To identify a crystal with a Debye temperature of 295.35 K (tolerance 9.00 K) among 10 crystals of space group Cm that contain phosphorus, PET-OMat-S+D3(BJ) calculations were run in UPET 0.3.1 for one candidate at a time.

For all candidates, the mean atomic mass had been determined previously. The values are listed below.

| candidate | mean atomic mass (u) |
|---|---|
| Al2In4As3P3 | 69 |
| Al3In3As2P4 | 58 |
| AlGa3InAsP4 | 55 |
| TaNb2P3 | 77 |
| Al4B3P7 | 26 |
| Ga2In4As3P3 | 76 |
| Ga2AsP | 61 |
| Al2AsP | 40 |
| In4B3P7 | 51 |
| In2AsP | 84 |

Among crystals of space group Cm that contain phosphorus, earlier results showed that the Debye temperature was mostly lower where the mean atomic mass was higher, and candidates were chosen accordingly. Starting with Al3In3As2P4, we obtained 339.51 K. The next candidate, Ga2AsP, was chosen for its higher mean atomic mass of 61 u, because the previous value was too high. It gave 362.83 K. Contrary to the expected trend, Ga2AsP gave a value further from the target, which showed that the mean atomic mass was not the sole factor. The search was continued. As the last result was too high, the search moved to a higher mean atomic mass and took Al2In4As3P3 (69 u), giving 296.30 K. With this result, the crystal that was looked for had been found.